For RbIn6Ag4 (P-6m2), the task is to locate the pressure that gives a density of 8.69 g/cm³, with a tolerance of 0.04 g/cm³. The runs are done with PBEsol in GPAW 26.7.0. The calculations can only be run at the following settings: 0, 2, 4 and 8 GPa.

The search begins at 0 GPa, where the value is 7.81 g/cm³. Our current result is too low. We know from physics that pressure raises the density. This points to 4 GPa as the next setting, and the calculation gives 8.30 g/cm³. The linear estimate from the last two runs is about 7.2 GPa. The nearest available setting is 8 GPa, and there the value is 8.70 g/cm³. Since this lies within the tolerance, no further runs are needed. In total the search took three runs.